Biaxial strain in the (0001) plane and the minimum direct gap of Al3GaInN5 (R3m)

The aim of this series of runs is to find the biaxial strain in the (0001) plane at which the minimum direct gap of Al3GaInN5 (R3m) reaches 1.223 eV, within 0.006 eV. Each run is a PBE calculation in VASP. Runs can be carried out at -2, -1, 0, +1 and +2 % and at no other settings.

The initial run is made at −2 % and gives 1.076 eV. The search began at one end of the settings, where the result turned out too low. Only one direction was left open after that, and the following run, at 0 %, gave 1.192 eV. A linear estimate from the last two runs places the target near +0.5 %, so the next run is made at the nearest available setting, +1 %. It yields 1.223 eV. With this the search was complete, since the result is within the tolerance.